A target minimum direct gap of 0.40 eV for GaAlAs2 (I-42d), within 0.04 eV, is approached by varying the thickness of a film with (110) faces, with each run computed using PBEsol in the unnamed code. The accessible settings were limited to 6, 10, 14 and 18 Å, and no intermediate values were considered.

At 10 Å, a value of 1.23 eV is obtained. The result is too high. Since a single run does not indicate which direction to take, a further calculation at 18 Å is made, yielding 1.29 eV. Since the previous step increased the deviation, a run on the opposite side, at 6 Å, is performed and gives 0.40 eV. The tolerance is therefore satisfied, and the search was completed after three runs.

All runs described above are listed in the table below in the order in which they were performed.

```
thickness (Å)  minimum direct gap (eV)
10                                1.23
18                                1.29
6                                 0.40
```